# Band gap of Mo2TeSeS2 (P3m1) as a function of biaxial strain in the (0001) plane

At what biaxial strain in the (0001) plane is the band gap of Mo2TeSeS2 (P3m1) equal to 0.406 eV, within 0.007 eV? PBE+rVV10L calculations in VASP 6.6.1 give the answer. The available settings are -0.5, 0, +0.5 and +1 %, and no others can be run.

At +1 % the result is 0.317 eV. Starting at the extreme setting left a value that is too low. Every remaining setting lies on one side. The next run uses 0 % and gives 0.444 eV. A straight line through the two latest runs points to about +0.30 %. The run at +0.5 %, closest to it, gives 0.405 eV. This is within the tolerance of the target, so the search ends.